Target: a density of 11.17 g/cm³ for TaNbCN (P4/mmm), within 0.02 g/cm³. Parameter: strain along [001] under uniaxial stress. Method: PBE in Quantum ESPRESSO. Calculations are available only at the following settings: 0, +1.5, +3 and +4.5 %.

A first calculation at +1.5 % yields 11.21 g/cm³.
So far the value is too high. It is known that stretching a crystal usually lowers its density. The next setting is therefore +4.5 %, which gives 10.98 g/cm³.
Since the results at +1.5 % and +4.5 % bracket the target, +3 % is tried next and yields 11.10 g/cm³.
The target of 11.17 g/cm³ falls between the results for +1.5 % and +3 %, which are neighbouring settings, but neither result is within the tolerance. No available setting meets the target. The nearest result is 11.21 g/cm³, from +1.5 %. A straight line between the two results gives 11.17 g/cm³ at about +2.0 %.